In this exercise, we look for the biaxial strain in the (001) plane at which Sr2ZrHfO6 (P4/mbm) has a volume per atom of 14.28 Å³, to within 0.05 Å³. The calculations use PBE in VASP. The available runs cover -2.4, -1.2, 0, +1.2 and +2.4 %, and no other settings.

Starting at 0 %, we obtain 14.05 Å³. So far the value is too low. Since stretching a crystal usually gives it more volume, the next run uses +2.4 %, which gives 14.57 Å³. A linear estimate based on the last two runs points to about +1.1 %. We take the nearest available setting, +1.2 %, which gives 14.31 Å³. That is close enough to the target of 14.28 Å³, and we stop after three runs.